Finding the pressure at which In2Cu2TeS3 (C2) reaches a target lattice parameter b

Goal: find the pressure that gives In2Cu2TeS3 (C2) a lattice parameter b of 5.6177 Å, to within 0.0050 Å. Method: r2SCAN in VASP. The available settings are 0, 1, 2, 3 and 4 GPa. No other values can be run.

Starting at 0 GPa gives 5.7122 Å. The current result is too high. We know that pressure usually shortens the lattice parameters. So we move to 2 GPa. The result there is 5.6620 Å. From the last two runs, a linear estimate gives about 3.8 GPa. The closest setting we can use is 4 GPa. This gives 5.6176 Å. The result lies within the tolerance, so the search is over.

The table lists all runs described above, in the order they were made.

| pressure (GPa) | b (Å) |
|---|---|
| 0 | 5.7122 |
| 2 | 5.6620 |
| 4 | 5.6176 |